A crystal with a set elastic constant C44 among crystals that contain molybdenum

Which of 11 crystals that contain molybdenum has an elastic constant C44 of 41.71 GPa, within 5.00 GPa? Elastic constant C44 is calculated one candidate at a time with MACE-MPA-0 in MACE 0.3.16.

Each candidate already has a calculated volume per atom, listed below.

| candidate | volume per atom (Å³) |
|---|---|
| CoMoGe (P-62m) | 13.25 |
| Mn3MoGe4 (R3) | 14.20 |
| Hf2Mo2CN3 (P3m1) | 11.34 |
| TaMo5N6 (P3m1) | 12.13 |
| MoTeO6 (P4/mmm) | 14.08 |
| Zr2Ti2MoC5 (R3m) | 11.44 |
| HfTiMoN3 (I4mm) | 10.72 |
| CrMoN2 (P3m1) | 9.27 |
| TiMo3N4 (P6_3/mmc) | 9.98 |
| TiCuPtMo9 (P4mm) | 15.55 |
| VCo2MoP4 (P-6m2) | 12.61 |

In earlier results for crystals that contain molybdenum, the elastic constant C44 is mostly lower when the volume per atom is larger. This is used to pick candidates. First candidate: MoTeO6, elastic constant C44 63.66 GPa. To bring the result down, Mn3MoGe4 was tried, having a larger volume per atom of 14.20 Å³. It gives 72.27 GPa. With Mn3MoGe4 the result moved away from the target. So volume per atom is not all that counts, and the search continues. To bring the result down, TiCuPtMo9 was tried, having a larger volume per atom of 15.55 Å³. It gives 44.51 GPa. This crystal lies within tolerance of the target, and the search is complete.